Among 12 crystals of space group P-4m2, we looked for a shear modulus of 33.9 GPa, within 3.0 GPa. The shear modulus was computed with PET-MAD-S 1.6+D3(BJ) in UPET for one candidate at a time.

The candidates and their volume per atom, taken from earlier calculations, are given below.

| candidate | volume per atom (Å³) |
|---|---|
| GePbC2 | 14.912 |
| Mg2ZnCdTe4 | 32.045 |
| LiIn3P2Te2 | 28.448 |
| MgHgS2 | 23.937 |
| Li2Zn2AsP | 15.888 |
| InAlSb2 | 31.606 |
| CdHgI4 | 40.314 |
| GaBN2 | 8.293 |
| In2SbP | 29.585 |
| In3CuP2Te2 | 27.418 |
| Hg2SeS | 27.451 |
| GaIn2As2P | 25.178 |

We guided the choice by a trend seen in earlier results for crystals of space group P-4m2. Those with a larger volume per atom mostly show a lower shear modulus.

Mg2ZnCdTe4 was calculated first. It gives 15.3 GPa. To raise the result, we chose LiIn3P2Te2, whose volume per atom is smaller (28.448 Å³). This gives 19.3 GPa. A straight line through the last two results puts the target at a volume per atom of about 15.319 Å³. Of the remaining candidates, GePbC2 comes nearest (14.912 Å³). It gives 85.1 GPa. A linear estimate places the target near a volume per atom of 25.445 Å³. The closest remaining candidate is GaIn2As2P, with 25.178 Å³, which gives 32.3 GPa. The result is within the tolerance, so the search ends with this crystal after four runs.